## Phosphorus-doped crystals that contain sulfur with a given substitution energy

The search seeks, among 12 phosphorus-doped crystals that contain sulfur, one with a substitution energy of 1.74 eV to within 0.07 eV, calculating each candidate in turn with r2SCAN+rVV10 in the unnamed plane-wave code.

For each candidate, the distance to the site's neighbours from earlier calculations is as follows.

```
candidate,crystal structure,defect,mean distance to neighbours (Å)
W2Mo2TeS7,P3m1,"P-doped, cell of 36 atoms",2.4143
W4SeS7,P3m1,"P-doped, cell of 48 atoms",2.4053
WMo3Te5S3,Cm,"P-doped, cell of 24 atoms",2.3839
MoSeS,P-6m2,"P-doped, cell of 24 atoms",2.3803
Mo3TeSeS4,Cm,"P-doped, cell of 45 atoms",2.4079
TaS2,R3m,"P-doped, cell of 24 atoms",2.4537
W2Mo2Te5Se2S,Cm,"P-doped, cell of 24 atoms",2.4027
Cu3AsS4,I-42m,"P-doped, cell of 32 atoms",2.1024
GeS,Pnma,"P-doped, cell of 32 atoms",2.3945
AgSbS,Pnma,"P-doped, cell of 24 atoms",2.4272
WMoTe2S2,P-6m2,"P-doped, −1.6% biaxial strain in the (0001) plane, cell of 24 atoms",2.4515
Hf2PtS6,P-3m1,"P-doped, cell of 36 atoms",2.5425
```

Among phosphorus-doped crystals that contain sulfur, a larger distance to the site's neighbours has mostly gone with a higher substitution energy in earlier results. The choice of candidates follows this rule.

1. P-doped W2Mo2Te5Se2S is taken first and gives 0.30 eV.
2. Since the value is too low, P-doped Hf2PtS6 follows, with its larger distance to the site's neighbours of 2.5425 Å. The result is 2.96 eV.
3. From the last two results, a linear estimate gives a distance to the site's neighbours of about 2.4784 Å. The closest candidate left is P-doped TaS2 (2.4537 Å), which gives 2.09 eV.
4. A straight line through the last two results puts the target at a distance to the site's neighbours of about 2.4180 Å. Of those left, P-doped W2Mo2TeS7 comes nearest (2.4143 Å) and gives 1.78 eV.

The search ends here, as this crystal fulfils the requirement.